Using PBE in VASP, we searched for the share of Al replaced by Sc that brings the mean nearest-neighbour distance of AlN (zinc blende) to 1.945 Å, with a tolerance of 0.010 Å. Only the settings 0, 25, 50, 75 and 100 % were available for runs, and no values between them have been computed.

We began at 100 % and obtained 2.120 Å. Since the first result was too high and had come from a setting at the edge of the range, every remaining candidate lay on a single side of it. The search moved to 50 %, and this run gave 1.982 Å. From a linear estimate based on the last two runs we expected the target at about 37 %, so we ran at 25 %, the closest setting available, and obtained 1.946 Å. The result matches the target of 1.945 Å within the tolerance, and with three runs made the search was finished.

The following table gathers the runs covered so far and keeps them in the order in which they were done.

```
share replaced (%)  mean nearest-neighbour distance (Å)
100                                               2.120
50                                                1.982
25                                                1.946
```